Candidate by candidate, PBEsol calculations in VASP 6.6.1 test 9 crystals of two elements for a heat capacity at 300 K within 0.30 J/(K·mol of atoms) of 24.47 J/(K·mol of atoms). The following table gives the known mean atomic mass of each candidate.

| candidate | structure | mean atomic mass (u) |
|---|---|---|
| TaSb2 | C2/m | 141.49 |
| CuI | wurtzite | 95.22 |
| V3Ge | Pm-3n | 56.36 |
| NaHg2 | P6/mmm | 141.39 |
| TiW2 | I4/mmm | 138.52 |
| ScN | P6_3/mmc | 29.48 |
| LuB2 | P6/mmm | 65.53 |
| SrO | rock salt | 51.81 |
| InPd | CsCl type | 110.62 |

For crystals of two elements, earlier results link the two properties: where the mean atomic mass is higher, the heat capacity at 300 K is mostly higher too. That pattern steers the search. First up is InPd, yielding 25.69 J/(K·mol of atoms). That is too high, so we pick a crystal with a lower mean atomic mass: CuI, with 95.22 u. It gives 24.68 J/(K·mol of atoms). That matches the target of 24.47 J/(K·mol of atoms), and the search ends after two runs.